## Search over biaxial strain in the (001) plane for a chosen density in BiI (C2/m)

The density of BiI (C2/m) is to be brought to 6.602 g/cm³ (tolerance 0.020 g/cm³) by varying the biaxial strain in the (001) plane. Each run uses PET-MAD-S 1.6+D3(BJ) in UPET. The calculations can be done at 0, +1.5, +3 and +4.5 % and at no other settings.

The first calculation, at 0 %, yields 6.860 g/cm³. Value too high at this point. Because stretching a crystal usually lowers its density, the correction points toward +3 %. Run at +3 %: 6.597 g/cm³. The target was 6.602 g/cm³, and this result is within tolerance. Done.